### Screening crystals that contain carbon by minimum direct gap

Among 13 crystals that contain carbon, one with a minimum direct gap of 6.4 eV is sought. The tolerance is 0.2 eV. Candidates are calculated one after the other with optB88-vdW in VASP 6.6.1. Earlier calculations supply the mean nearest-neighbour distance. The table gives it for every candidate.

```
candidate    structure  mean nearest-neighbour distance (Å)
GeC               P3m1                                 2.01
CO2               Pbcn                                 1.17
SiPbC2           P-4m2                                 2.02
GeC           wurtzite                                 2.01
CO2               Pa-3                                 1.17
CS2             rutile                                 1.55
Se2C              Cmce                                 1.71
K2PtC2           P-3m1                                 2.10
SiC           wurtzite                                 1.89
CO2               Cmce                                 1.17
HfC        zinc blende                                 2.18
Te2C            rutile                                 1.93
Se2C            rutile                                 1.71
```

Among crystals that contain carbon, a larger mean nearest-neighbour distance mostly goes with a smaller minimum direct gap. Earlier results show this. The choice of candidate follows from it.

1. The first candidate is GeC (P3m1). Its minimum direct gap comes out at 2.8 eV.
2. Too low. The next pick is CO2 (Pbcn), whose mean nearest-neighbour distance is smaller, at 1.17 Å. The result is 6.5 eV.

It matches the target of 6.4 eV. The search stops after two runs.